At which thickness of a film with (100) faces does the electron affinity of SiGeN2O (P2_1) reach 4.179 eV, within 0.010 eV? LDA calculations in CP2K answer this. Geometries come from an earlier relaxation with PBEsol. You can run the calculation at 4.8, 9.6, 14.4 and 19.2 Å, but at no other setting.

The run at 4.8 Å comes first and returns 4.544 eV.

The first run used an end setting of the range and its result was too high, so only settings on one side remain. The next is 9.6 Å, which gives 4.269 eV.

The value moved toward the target without reaching it. Going further, to 14.4 Å, gives 4.175 eV.

That meets the target 4.179 eV within the tolerance. Search complete after three runs.